The question is which share of Pd replaced by Bi brings the distance to the site's neighbours of PdTe (NiAs type) to 2.81 Å, within 0.01 Å. Calculations with HSE06 in the unnamed plane-wave code answer it. Runs are possible only at 0, 4.17, 6.25 and 12.5 %.

Starting at 6.25 % yields 3.04 Å.

The value is too high, and one run gives no direction. So the next run is at 4.17 %. It gives 3.03 Å.

Right direction, too small a step. The next setting is 0 %. It yields 2.81 Å.

This matches the target within the tolerance. The search ends here.